### A target band gap among crystals of space group I-4m2

Which of 11 crystals of space group I-4m2 has a band gap of 0.51 eV, within 0.04 eV, is settled here by calculating the candidates one after another with PBEsol in VASP.

Listed in the following table is the formation energy of each candidate, as obtained in earlier calculations.

| candidate | formation energy (eV/atom) |
|---|---|
| ScGeSe2I | -0.7912 |
| YScP2O8 | -3.0754 |
| MgGaAu | -0.0971 |
| CdHg4Te5 | -0.1865 |
| NiCu8Sb3 | 0.0620 |
| MgHg2S3 | -0.5822 |
| MgZnBiSbN4 | 0.2094 |
| ScSnSe2I | -0.8879 |
| NbSi2BiO8 | -2.4143 |
| AlIn4Sb5 | -0.0693 |
| ScPbSe2I | -0.9283 |

As earlier results for crystals of space group I-4m2 show, those with a higher formation energy tend to have a smaller band gap, which serves as a guide in choosing candidates.

1. Starting with CdHg4Te5, the calculation gives 0.00 eV.
2. To bring the value up, the next candidate is MgHg2S3, whose formation energy is lower at -0.5822 eV/atom. The result is 0.47 eV.

With this result inside the tolerance, the search among crystals ends after two runs.